Among 8 crystals of space group R-3m that contain selenium, I searched for one whose maximum zone-centre phonon frequency without LO shift equals 217.0 cm⁻¹ to within 4.0 cm⁻¹, using PBEsol calculations in Quantum ESPRESSO, one candidate at a time. The volume per atom of each candidate is known from earlier calculations and is listed below.

| candidate | volume per atom (Å³) |
|---|---|
| K4SeS | 34.42 |
| LiInSe2 | 21.06 |
| NaYSe2 | 24.93 |
| KYSe2 | 28.02 |
| Pb2TeSe | 30.72 |
| Mg2TeSe | 22.91 |
| MgPbSe2 | 24.30 |
| LiYSe2 | 22.22 |

To choose among the candidates, I relied on earlier results for crystals of space group R-3m that contain selenium: in these, the maximum zone-centre phonon frequency without LO shift is mostly lower where the volume per atom is larger.

Starting with Mg2TeSe, I obtain 310.4 cm⁻¹. The value is above the target. Moving to a larger volume per atom, I calculated Pb2TeSe, whose volume per atom is 30.72 Å³, and found 123.1 cm⁻¹. Linearly, the last two results suggest a volume per atom of roughly 26.80 Å³. The nearest remaining candidate, KYSe2 (28.02 Å³), gives 210.8 cm⁻¹. To raise the result, I turned to NaYSe2, which has a smaller volume per atom of 24.93 Å³. Its result is 218.3 cm⁻¹. The search therefore ends here, with this crystal as the one sought.